Calculations with PBE in GPAW were used to determine at which biaxial strain in the (001) plane the volume per atom of Hf2S3O (P2_1) comes to 19.44 Å³, within 0.06 Å³. Runs are available at -2.4, -1.2, 0, +1.2 and +2.4 % and at no other settings, which means the setting in question can only be one of these.

Starting at +2.4 %, the calculation gives 19.72 Å³. It is known that stretching a crystal usually gives it more volume. With the current value too high, this pointed the search toward +1.2 %, and the run there gave 19.43 Å³. That is close enough to 19.44 Å³ to fall within the tolerance, and no further runs were needed. An interpolation between the runs places the exact value of 19.44 Å³ at roughly +1.24 %.